# Finding the share of Te replaced by S at which Sc2GeTe3Se (Imm2) reaches a wanted lattice parameter a

This search targets a lattice parameter a of 5.704 Å (within 0.020 Å) for Sc2GeTe3Se (Imm2), varying the share of Te replaced by S. All runs use PBEsol in GPAW 26.7.0. Runs can be performed at 0, 33.3, 66.7 and 100 %, but not at any intermediate setting.

We start at 100 %, which gives 5.267 Å. The first run used an end setting of the range and gave a value that is too low, so only settings on one side remain. We therefore continue with 33.3 %, which gives 5.536 Å.

We moved in the right direction but fell short, and try 0 % next. It gives 5.701 Å. This matches the target of 5.704 Å within the tolerance, so the search ends.